The target is a bulk modulus of 46.8 GPa within 4.0 GPa. Candidates are 13 crystals that contain tin, calculated successively with PBE+D3 in CP2K. Previously calculated volumes per atom of the candidates are given below.

| candidate | structure | volume per atom (Å³) |
|---|---|---|
| In2Ag4SnSb | Pmm2 | 22.0 |
| GeSn2Sb | Cm | 26.4 |
| SnPbBr6 | R3 | 34.7 |
| Ge9Sn | Imm2 | 25.1 |
| SiSnC2 | P6_3mc | 13.3 |
| CdSnN2 | P-4m2 | 16.1 |
| SnS2 | I-42d | 27.4 |
| SiGeSn2 | P-4m2 | 28.8 |
| LaSn3 | Cu3Au type | 27.8 |
| SiGeSn2 | R3m | 28.9 |
| GeSn3C2 | Imm2 | 20.2 |
| ZnSnN2 | P-4m2 | 13.9 |
| SnS2 | CdI2 type | 23.2 |

For crystals that contain tin, earlier results link a larger volume per atom mostly to a lower bulk modulus. This guides the selection.

1. The calculation begins with SiSnC2 and yields 157.7 GPa.
2. Since the value lies above the target, we turn to SiGeSn2 (P-4m2), whose volume per atom is larger at 28.8 Å³. It gives 49.8 GPa.

The search stops here: this is the crystal sought.